A crystal with a specified ionisation energy from among films that contain arsenic

Calculations with the unnamed code at the r2SCAN level were carried out candidate by candidate to find which of 13 films that contain arsenic has an ionisation energy of 4.854 eV within 0.040 eV. The following table collects the band gaps of the candidates, which are known from earlier calculations.

| candidate | crystal structure | film | band gap (eV) |
|---|---|---|---|
| Al2GaInSbAs3(010) | Cm | 4.2 Å | 2.0 |
| Ga3In3Sb2As4(010) | Cm | 12.8 Å | 0.8 |
| AlGaInAs3(10-10) | P6_3mc | 3.5 Å | 1.9 |
| In2AsP(110) | I-42d | 12.9 Å | 1.1 |
| Zn6As3BrCl2(10-10) | P31m | 18.5 Å | 0.7 |
| Ga2In2AsPN2(11-20) | – | 7 Å, P at the surface | 0.2 |
| CoAs2O6(10-11) | P-31m | 6.1 Å | 1.5 |
| GaInSbAs(11-20) | R3m | 6.6 Å | 0.4 |
| Ga3As2P(100) | I-4m2 | 6.0 Å | 0.5 |
| Al5SbAs3P(11-20) | R3m | 8.1 Å | 1.3 |
| In2SbAs(110) | I-42d | 13.4 Å | 0.8 |
| Ag3AsS4(100) | Pmn2_1 | 15.5 Å | 1.3 |
| Ga2BSbAs2(11-20) | P3m1 | 5.8 Å | 0.3 |

The choice among the candidates is guided by earlier results for films that contain arsenic, in which a larger band gap mostly came with a higher ionisation energy.

We began with Al5SbAs3P(11-20), whose ionisation energy comes out as 5.400 eV. With the result above the target, we turned to Zn6As3BrCl2(10-10), whose band gap of 0.7 eV is smaller, and found 4.825 eV. As this value agrees with 4.854 eV within the tolerance, this is the crystal sought, and the search ends here.